## Tuning the mean nearest-neighbour distance of Al3O4 (Imma) through the pressure

To find the pressure at which Al3O4 (Imma) attains a mean nearest-neighbour distance of 1.8862 Å, within 0.0008 Å, we performed a series of r2SCAN calculations with the unnamed plane-wave code. Since runs are possible only at 0, 1.5, 3 and 6 GPa, the answer is restricted to these values.

Starting at 0 GPa, we obtain 1.9023 Å. It is known that pressure usually brings the atoms closer together. As the current result was too high, this pointed to 1.5 GPa as the next setting, and the run there gave 1.8983 Å.

A straight line through the last two results reaches the target at about 6.0 GPa. The nearest available setting is 6 GPa, which gives 1.8865 Å. The run at 6 GPa meets the target with a value of 1.8865 Å, concluding the search after three runs.